The question is which of these 8 cerium-doped crystals has a maximum gap near the Fermi level of 1.889 eV, within 0.100 eV. The maximum gap near the Fermi level is calculated with PBEsol in the unnamed code, one candidate at a time.

Earlier calculations give the distance to the site's neighbours for every candidate, listed below.

```
candidate  crystal structure                      defect  mean distance to neighbours (Å)
HfO2                  P2_1/c  Ce-doped, cell of 24 atoms                             2.26
TiO2                P4_2/mnm  Ce-doped, cell of 24 atoms                             2.20
SrTiO3      cubic perovskite  Ce-doped, cell of 40 atoms                             2.11
Al2O3                   Pbcn  Ce-doped, cell of 40 atoms                             2.29
CaF2                fluorite  Ce-doped, cell of 24 atoms                             2.44
Ta2O5                   C2/c  Ce-doped, cell of 42 atoms                             2.22
Y2O3                    Ia-3  Ce-doped, cell of 40 atoms                             2.35
ZrO2                  P2_1/c  Ce-doped, cell of 24 atoms                             2.26
```

For cerium-doped crystals, earlier results link a larger distance to the site's neighbours to a larger maximum gap near the Fermi level in most cases. This is used to pick the next candidate.

Starting with Ce-doped HfO2, the calculated maximum gap near the Fermi level is 2.069 eV.

That is too high, so the next pick has a smaller distance to the site's neighbours: Ce-doped Ta2O5, with 2.22 Å. It gives 2.079 eV.

This run on Ce-doped Ta2O5 did not follow the expected trend, so the distance to the site's neighbours is not the only thing that counts. The search continues. To bring the value down, the next candidate has a smaller distance to the site's neighbours: Ce-doped TiO2 (2.20 Å). The result is 1.848 eV.

This is close enough to 1.889 eV, and the search ends here after three runs.